# Searching crystals of space group P4/mmm that contain oxygen for a target density

Using GPAW 26.7.0 with PBE, we calculate the density of 12 crystals of space group P4/mmm that contain oxygen, one at a time, looking for a value of 5.26 g/cm³ within 0.10 g/cm³. The table below lists the mean atomic mass of each candidate, which is already known.

| candidate | mean atomic mass (u) |
|---|---|
| Sr3Fe2CuO6 | 44.51 |
| ZrTiPb2O6 | 64.95 |
| BaCaZr2O6 | 45.59 |
| Zr2AlAgO6 | 41.33 |
| BaSiSO2 | 45.89 |
| BaSr2Ru3O9 | 50.65 |
| Hf2AlAgO6 | 58.78 |
| ZrSnPb2O6 | 72.03 |
| HfWO4 | 71.05 |
| Ti2AlAgO6 | 32.66 |
| BaSr2Ti4PbO12 | 45.16 |
| SbBrO2 | 58.42 |

Previous work on crystals of space group P4/mmm that contain oxygen shows that a higher mean atomic mass mostly comes with a higher density, which gives us a sensible order in which to try the candidates.

First, BaSr2Ru3O9 is calculated, giving a density of 6.62 g/cm³. To bring the value down, we pick a crystal with a lower mean atomic mass: Sr3Fe2CuO6, at 44.51 u. This gives 5.35 g/cm³. This is the crystal we were looking for, so the search stops here.